# Which pressure yields the wanted minimum optical phonon frequency in Ca2ZnCl2O2 (I4/mmm)

Which pressure gives Ca2ZnCl2O2 (I4/mmm) a minimum optical phonon frequency of 119.1 cm⁻¹? A deviation of up to 1.0 cm⁻¹ is accepted. The minimum optical phonon frequency is calculated with PBEsol+D3 in SIESTA 5.4.2. The choice of setting is limited to 0, 5, 10 and 15 GPa.

Start at 0 GPa. This gives 109.0 cm⁻¹. The result is too low, and the first run sat at the edge of the range. So only one direction is left. Running 5 GPa gives 119.0 cm⁻¹. The target is 119.1 cm⁻¹, and this result lies within the tolerance. We stop here.